**Screening of films with (100) faces by electron affinity**

Among 12 films with (100) faces, the one with an electron affinity of 3.37 eV, within 0.10 eV, is sought. The electron affinity is calculated with HSE06@PBE in GPAW for one candidate at a time. The geometries are those obtained from an earlier relaxation with r2SCAN.

The following table lists the band gap of every candidate, as known from earlier calculations.

| candidate | crystal structure | film | band gap (eV) |
|---|---|---|---|
| AlGa4As5(100) | Imm2 | 6.0 Å | 0.88 |
| Al4GaP5(100) | Imm2 | 7.8 Å | 2.18 |
| BaZrS3(100) | Pnma | 14.2 Å | 2.35 |
| Zn2CdSeS2(100) | I-4m2 | 4.0 Å | 3.24 |
| SiO2(100) | I4_1/amd | 7.0 Å | 6.42 |
| ZrO2(100) | P4_2/nmc | 7.2 Å | 5.37 |
| Cd3TeSeS(100) | Imm2 | 6.5 Å | 1.95 |
| RbKS3(100) | Cmc2_1 | 14.7 Å | 2.41 |
| SrHBr(100) | P4/nmm | 8.4 Å | 4.84 |
| Pb7SeS6(100) | C2/m | 8.6 Å | 1.17 |
| SiGe4(100) | C2/m | 11.5 Å, H-capped | 1.57 |
| GeSiC2(100) | P-4m2 | 4.7 Å, H-capped | 3.70 |

Candidates are selected using a trend found in earlier results for films with (100) faces: those with a larger band gap mostly have a smaller electron affinity.

A first calculation is made for SiO2(100), yielding 2.09 eV. This result is below the target, so a crystal with a smaller band gap is taken next: SrHBr(100), whose band gap is 4.84 eV. It gives 1.30 eV. The result for SrHBr(100) moved away from the target, contrary to the rule of thumb, which shows that the band gap is not the only factor. The search is continued. A smaller band gap is sought in the next candidate because the last result lies below the target. This leads to SiGe4(100), with 1.57 eV, which gives 3.31 eV. This is within the tolerance around the target of 3.37 eV, so this crystal is the one sought. The search is ended after three runs.